Finding the share of Ge replaced by C that sets the Debye temperature of Ge (diamond)

At which share of Ge replaced by C does the Debye temperature of Ge (diamond) reach 1017.7 K, within 90.0 K? We answer this with GFN1-xTB calculations in tblite. We can only run the calculations at 0, 12.5, 50, 75 and 100 %.

The first run, at 12.5 %, gives 323.2 K.

This is too low. One run does not show which way to go, so we try 50 %. It gives 623.0 K.

A straight line through the last two points gives about 99 %. The nearest available setting is 100 %. It yields 2194.8 K.

Between 50 % and 100 % the value crosses the target. The next run, at 75 %, gives 996.0 K.

That matches 1017.7 K within the tolerance, and the search is done.